For La2TeS2 (I4/mmm), which pressure brings the lattice parameter a to 4.53 Å, within 0.01 Å? We calculate it with PBE+D3, using SIESTA. Any run has to use one of 0, 2, 4 and 6 GPa. Settings in between are not available.

We start at 0 GPa and get 4.59 Å. So far the result is too high. The physics helps here: pressure usually shortens the lattice parameters. Following that, we run 4 GPa and obtain 4.47 Å.

Drawing a line through the last two points puts the target near 2.0 GPa. We take 2 GPa, the closest option, and get 4.53 Å. The result matches 4.53 Å within the tolerance, which ends the search after three runs.